Setting the minimum direct gap of SiC (zinc blende) through adjustment of the biaxial strain in the (111) plane

This section determines, by PBE calculations in VASP, the biaxial strain in the (111) plane that brings the minimum direct gap of SiC (zinc blende) to 4.47 eV with a tolerance of 0.01 eV. Calculations can be run only at the following settings: -1.5, -1, -0.5 and 0 %.

The search begins at 0 %, where the value is 4.53 eV.

Next is -1 %, which gives 4.47 eV. It was chosen because the first run, at an extreme of the range, gave a value above the target, so only one side of the range was left to search.

This falls within tolerance, so the search is complete after two runs.